## Finding the biaxial strain in the (0001) plane that gives AlGa5P6 (P3m1) the wanted strain normal to the plane

At which biaxial strain in the (0001) plane does the strain normal to the plane of AlGa5P6 (P3m1) reach -0.269 %, within 0.030 %? I ran PBE calculations in ABINIT 10.8.3 to find out. Calculations were possible at -1, -0.5, +0.5 and +1 %, and at no other settings.

First run at -0.5 %: 0.187 %. A crystal that is stretched in a plane usually gets thinner across it. Given that the value is too high, +0.5 % is the sensible next setting, and it gives -0.178 %. The last step went the right way but not far enough, so next is +1 %, further on. It gives -0.352 %. No setting hits the target. +0.5 % and +1 % are neighbours and their results bracket -0.269 %, yet both fall outside the tolerance. Best of the two is +1 % at -0.352 %. Interpolating linearly, the target would be reached near +0.76 %.